To find the pressure at which MoSi2 (I4/mmm) attains an elastic constant C33 of 568.83 GPa, within 6.00 GPa, we performed a series of PBEsol calculations with VASP 6.6.1. Since runs are possible only at 0, 5, 10 and 15 GPa, the answer is restricted to these values.

The first calculation, at 0 GPa, gives 524.27 GPa.

The opening run used an extreme setting and fell short of the target. This left settings on only one side to test, so 10 GPa was tried next and yielded 604.57 GPa.

The straight line defined by the last two results crosses the target at approximately 5.5 GPa, so the next run was made at 5 GPa, the nearest available setting. It yields 565.35 GPa.

This value lies within the tolerance, so the search was complete after three runs.